**A search over the biaxial strain in the (10-10) plane for a target minimum direct gap of GaInO3 (R32)**

For GaInO3 (R32), I determine with LDA calculations in SIESTA 5.4.2 the biaxial strain in the (10-10) plane at which the minimum direct gap comes to 1.45 eV within 0.04 eV. For the crystal structures, I relied on a prior relaxation performed with PBEsol. I could only run calculations at -1.5, 0, +1.5 and +3 %, so the answer is restricted to these settings.

I begin at 0 %, where I find 1.76 eV. This is too high, and a single run does not show which direction to take, so I run a second calculation at +1.5 %. It gives 1.55 eV. I continue in the same direction to +3 %, as the previous step was too short. It gives 1.33 eV. The search ended without a match. Between the adjacent settings +1.5 % and +3 %, the result passes through 1.45 eV, but neither run falls within the tolerance. Of the two, +1.5 % comes closest with 1.55 eV. Interpolating linearly, I estimate that the target corresponds to about +2.2 %.